Sifting through crystals of space group Cm in pursuit of a given minimum direct gap

We look for a crystal with a minimum direct gap of 1.64 eV, within 0.06 eV, among 12 crystals of space group Cm, calculating one candidate after another with PBEsol in Quantum ESPRESSO.

Here are the candidates alongside their volume per atom, as found in earlier calculations.

```
candidate   volume per atom (Å³)
Al2GaB3N6                    8.3
In7AsP6                     25.7
Ga5InAs3P3                  22.2
AlGa3AsP3                   20.8
AlGa2AsP2                   21.0
MgVPO6                      11.9
Mg4TeSe2S                   26.8
GaIn4BN6                    12.6
Al3InAs3P                   23.4
Cd4HgS5                     24.9
NbVMoO8                     13.3
CdH2O2                       9.8
```

Among crystals of space group Cm, a larger volume per atom has usually gone together with a smaller minimum direct gap. That pattern steers the search.

1. For Al3InAs3P, the first crystal calculated, the minimum direct gap is 1.41 eV.
2. To bring the value up, the next choice has a smaller volume per atom: Ga5InAs3P3, at 22.2 Å³, giving 0.64 eV.
3. Contrary to the rule of thumb, Ga5InAs3P3 takes us further from the target, a reminder that the volume per atom is not the whole story. We carry on. To bring the value up, the next choice has a smaller volume per atom: NbVMoO8, at 13.3 Å³, giving 1.58 eV.

This crystal is the one the search set out to find.